Among 10 films with (010) faces that contain tellurium, which one has an ionisation energy of 5.19 eV, within 0.04 eV? We calculate the ionisation energy one candidate at a time with r2SCAN in VASP 6.6.1.

Each candidate's band gap is already known from earlier calculations, and the table below lists them:

```
candidate           crystal structure    film  band gap (eV)
Ge2BiSbTe5(010)                    Cm   6.1 Å           1.04
GeSnSb2Te5(010)                    Cm  12.4 Å           0.63
MgCd4Te4S(010)                     Cm   9.1 Å           2.09
ZnBeHgTe3(010)                     Cm   4.3 Å           2.15
Cd4TeSeS2(010)                     Cm  10.7 Å           1.79
MgCdHgTe3(010)                   Imm2   9.2 Å           1.65
ZnInAgTe3(010)                     Cm   6.7 Å           1.26
ZnHg2Te3(010)                    Imm2   6.9 Å           1.29
ZnCd2Hg3Te3S3(010)                 Cm   6.5 Å           1.28
Zn5TeSeS3(010)                   Imm2   3.9 Å           2.27
```

What guides the choice is a trend in earlier results for films with (010) faces that contain tellurium: where the band gap is larger, the ionisation energy is mostly higher too. First up is Ge2BiSbTe5(010), which gives 4.71 eV. Since that is too low, MgCdHgTe3(010), with a larger band gap of 1.65 eV, is next. Result: 5.55 eV. The linear estimate from the last two results is a band gap of about 1.39 eV. Of those left, ZnHg2Te3(010) is nearest, with 1.29 eV, and it comes out at 5.21 eV. So the search stops here, since this crystal is the one we were after, found after three runs.